Using GPAW with GLLB-SC, we vary the strain along [100] under uniaxial stress for Sr2ZrHfN4 (C2/m) until its minimum direct gap comes to 1.90 eV, within 0.02 eV. All crystals entered the calculations in structures previously relaxed with PBEsol. The available runs cover 0, +1.5, +3 and +4.5 % and no other settings.

We start at 0 % and obtain 2.09 eV. Run one was made at the edge of the available settings. Its value was too high, which leaves settings on one side only. Setting +1.5 % comes next and gives 2.03 eV. A straight line through the last two runs reaches the target at about +4.7 %. The nearest available setting is +4.5 %, which gives 1.87 eV. With the target bracketed by +1.5 % and +4.5 %, we choose +3 % in between and obtain 1.95 eV. Neither +3 % nor +4.5 % meets the tolerance, although the target of 1.90 eV lies between their results and the two settings are neighbours. The closest result is 1.87 eV, from +4.5 %. Drawing a straight line between both results gives about +3.9 % for the target.

Table of runs to date, in the order performed:

```json
[
  {"strain (%)": 0, "minimum direct gap (eV)": 2.09},
  {"strain (%)": 1.5, "minimum direct gap (eV)": 2.03},
  {"strain (%)": 4.5, "minimum direct gap (eV)": 1.87},
  {"strain (%)": 3, "minimum direct gap (eV)": 1.95}
]
```